## Setting the mean nearest-neighbour distance of PtSe2 (CdI2 type) by adjusting the biaxial strain in the (0001) plane

The question here is at which biaxial strain in the (0001) plane the mean nearest-neighbour distance of PtSe2 (CdI2 type) reaches 2.5400 Å, to within 0.0010 Å. We answer it with vdW-DF-cx calculations in SIESTA. We can run calculations at -1, 0, +1 and +2 % and at no other settings.

Starting at 0 %, the result is 2.5462 Å. So far the result is too high, and we know that stretching a crystal usually moves its atoms apart. That points to -1 % as the next setting. It gives 2.5393 Å. The result lies within the tolerance, which ends the search after two runs. Interpolated between the runs, the setting for exactly 2.5400 Å is about -0.90 %.